Looking through crystals of space group Pm-3m for a target longitudinal speed of sound

The goal here is to find, among 12 crystals of space group Pm-3m, a crystal with a longitudinal speed of sound of 6.518 km/s, within 0.100 km/s. Each candidate is calculated separately with MACE-MPA-0 in MACE. Before the search begins, the mean atomic mass is known for every candidate. The table lists these values.

\begin{tabular}{lr}
\hline
candidate & mean atomic mass (u) \\
\hline
Ba4TeSe3 & 114.2 \\
Ca3MnO4 & 29.9 \\
La4AsN3 & 84.1 \\
Sn4Se3S & 93.0 \\
Ca3BiN & 68.6 \\
Cr3InN & 57.0 \\
Zn4Se3S & 66.3 \\
Ta4SiC3 & 98.5 \\
Ba3GeO & 100.1 \\
Ba4S3O & 82.7 \\
Cr3GaN & 47.9 \\
Cr3AlN & 39.4 \\
\hline
\end{tabular}

The choice of candidate is guided by earlier results for crystals of space group Pm-3m, in which a higher mean atomic mass mostly came with a lower longitudinal speed of sound.

We begin with Zn4Se3S. Its longitudinal speed of sound comes out as 4.532 km/s. The value lies below the target. We therefore choose a crystal with a lower mean atomic mass, namely Ca3MnO4 (29.9 u), which gives 7.628 km/s. Drawing a straight line through the previous two points, the target should be near a mean atomic mass of 43.0 u. The nearest remaining candidate is Cr3AlN, at 39.4 u, which gives 7.337 km/s. Since the result is above the target, we look for a higher mean atomic mass. Cr3InN, at 57.0 u, gives 5.206 km/s. The linear estimate from the last two results is a mean atomic mass of about 46.2 u. The closest remaining candidate is Cr3GaN, with 47.9 u, and it yields 6.609 km/s. With a result this close to 6.518 km/s, this crystal is the answer, found after five runs.